The question here is which of 9 crystals of 5 elements has a formation energy of −0.70 eV/atom, within 0.10 eV/atom. The formation energy is calculated one candidate at a time with PBE in VASP.

Earlier calculations provide the mean nearest-neighbour distance for every candidate, as summarised below.

| candidate | structure | mean nearest-neighbour distance (Å) |
|---|---|---|
| LaCeTa2SeS | P4mm | 2.817 |
| Al3GaB2As4P2 | Cm | 2.215 |
| KYTaBiO6 | P4mm | 2.166 |
| Li4Cd2SiGeO8 | C2 | 1.841 |
| BaSrHfTiO6 | P4/nmm | 2.175 |
| Ni2PdPtIr4Si8 | Cm | 2.393 |
| AlGaIn4AsP5 | Cm | 2.498 |
| BaSrZrTiO6 | F-43m | 2.179 |
| BaSrMnSnO6 | P3m1 | 2.111 |

Since earlier results for crystals of 5 elements show that a larger mean nearest-neighbour distance mostly goes with a higher formation energy, the mean nearest-neighbour distance serves as a guide in this search. For KYTaBiO6, the first crystal calculated, the result is −2.37 eV/atom. Since the value is too low, the next candidate is AlGaIn4AsP5, with a larger mean nearest-neighbour distance of 2.498 Å. Its result is −0.30 eV/atom. A straight line through the last two results places the target at a mean nearest-neighbour distance of about 2.434 Å. The closest remaining candidate is Ni2PdPtIr4Si8 (2.393 Å), which gives −0.64 eV/atom. Since this is within the tolerance of the target, no further crystals need to be examined.